## Screening crystals that contain copper for a target mean nearest-neighbour distance

We sought, among 10 crystals that contain copper, a crystal with a mean nearest-neighbour distance of 1.9759 Å to within 0.0300 Å. Candidates were calculated one after another with r2SCAN using the unnamed plane-wave code.

The known values of the mean atomic mass for the candidates are given in the following table.

| candidate | structure | mean atomic mass (u) |
|---|---|---|
| GaCuTe2 | R3m | 97.12 |
| Ga2CuPSeS | C222_1 | 57.50 |
| CuIrWMo | Pmm2 | 133.89 |
| Al2CuAg | P3m1 | 56.34 |
| KScCuO3 | Imm2 | 32.60 |
| CuScO2 | R-3m | 35.12 |
| Y2InCu | P4/mmm | 89.04 |
| Sc3GaCu2O8 | R-3m | 32.83 |
| TiCuO2 | R3m | 35.85 |
| Cu2HgSnSe4 | I-42m | 95.28 |

Earlier results establish a tendency within crystals that contain copper: those with a higher mean atomic mass mostly have a larger mean nearest-neighbour distance. The candidates were chosen with this in mind.

We began with Ga2CuPSeS, for which the mean nearest-neighbour distance is 2.3281 Å. The value lies above the target. The next candidate, KScCuO3, has a lower mean atomic mass of 32.60 u and gives 1.9945 Å. As this value matches the target within the tolerance, the search ends with this crystal, after two runs in total.